This entry seeks, among 14 films that contain mercury, one with an ionisation energy of 5.74 eV, within 0.03 eV. The ionisation energy is calculated for one candidate at a time with PBEsol in the unnamed code.

Below, the mean nearest-neighbour distance of each candidate is given as found in earlier calculations.

\begin{tabular}{lrrr}
\hline
candidate & crystal structure & film & mean nearest-neighbour distance (Å) \\
\hline
CdHgS2(100) & Pna2\_1 & 7.2 Å & 2.4503 \\
Zn3Hg2TeS4(11-20) & – & 8 Å, Te at the surface & 2.3683 \\
ZnCd2Hg2S5(010) & Cm & 6.1 Å & 2.3991 \\
Hg5Si2Ge3S5(11-20) & – & 9 Å, Si at the surface & 2.4285 \\
CdHg2Se2S(100) & Cmc2\_1 & 12.8 Å & 2.5581 \\
MgHgTe2(11-20) & R3m & 9.2 Å & 2.7537 \\
Zn2CdHg2Te5(010) & Imm2 & 4.5 Å & 2.6503 \\
KHgAs(11-20) & P6\_3/mmc & 9.0 Å & 2.7765 \\
ZnCd2HgO4(11-20) & P3m1 & 5.2 Å & 1.9990 \\
Ag2HgSiTe4(100) & I-42m & 12.6 Å & 2.5949 \\
Cd4HgTe5(100) & I-4 & 20.5 Å & 2.7602 \\
Zn2CdHg3Se3S3(10-10) & P31m & 12.4 Å & 2.4069 \\
Hg5Te3Se2(110) & – & 12 Å, Se at the surface & 2.7052 \\
HgP4(010) & P2\_1/c & 15.6 Å & 2.2597 \\
\hline
\end{tabular}

Within films that contain mercury, earlier results link a larger mean nearest-neighbour distance to a lower ionisation energy in most cases, which guides the choice of candidates.

Starting with MgHgTe2(11-20) gives 5.38 eV. With the result too low, Ag2HgSiTe4(100) is chosen for its smaller mean nearest-neighbour distance of 2.5949 Å. It returns 5.40 eV. Since the result falls short of the target, CdHgS2(100) follows, its mean nearest-neighbour distance being smaller at 2.4503 Å. The result is 5.73 eV. That value meets the target of 5.74 eV, so this crystal is the one looked for.